Search over biaxial strain in the (001) plane for a chosen density of SiGe (zinc blende)

The question was at which biaxial strain in the (001) plane the density of SiGe (zinc blende) would be 3.963 g/cm³, with a tolerance of 0.005 g/cm³. It was answered by runs with PBEsol in Quantum ESPRESSO. The runs were restricted to the following settings: -1, -0.5, 0, +0.5 and +1 %.

Starting at 0 %, the calculation returned 3.939 g/cm³. The value so far was too low. Since stretching a crystal usually lowers its density, the next run used −0.5 %, which gave 3.964 g/cm³. This lay within the tolerance, and no further settings were tried. Interpolated between the runs, 3.963 g/cm³ itself would have been obtained at about −0.480 %.